This entry records the search for the biaxial strain in the (100) plane at which the mean nearest-neighbour distance of WGe2 (I4/mmm) reaches 2.657 Å, within 0.001 Å. Each run is a CHGNet 0.3.0 calculation performed in the chgnet package. Calculations are available only at the following settings: -0.5, 0, +0.5 and +1 %.

The search begins at +0.5 %, where the result is 2.670 Å.

So far the result is too high. It is known that stretching a crystal usually moves its atoms apart. The search therefore moves to 0 %, which yields 2.664 Å.

A straight line through the last two runs reaches the target at about -0.58 %. The nearest available setting is -0.5 %, which gives 2.656 Å.

This is close enough to the target of 2.657 Å to satisfy the tolerance. The search therefore ends, having required three runs.